The task is to find the biaxial strain in the (001) plane at which Si2GeO6 (C222) has a volume per atom of 14.805 Å³, to within 0.010 Å³. The calculations use PBEsol in VASP. The runs were limited to 0, +0.75, +1.5 and +2.25 %, and any answer has to be chosen from among these settings.

Run one is made at 0 %. It gives 14.657 Å³. The value so far is too low. Since stretching a crystal usually gives it more volume, the next setting to try is +0.75 %, which gives 14.737 Å³. From the last two runs, a linear estimate places the target at roughly +1.39 %. The next run is at +1.5 %, the closest available setting, and yields 14.811 Å³. This meets the target within the tolerance, and the search stops after three runs.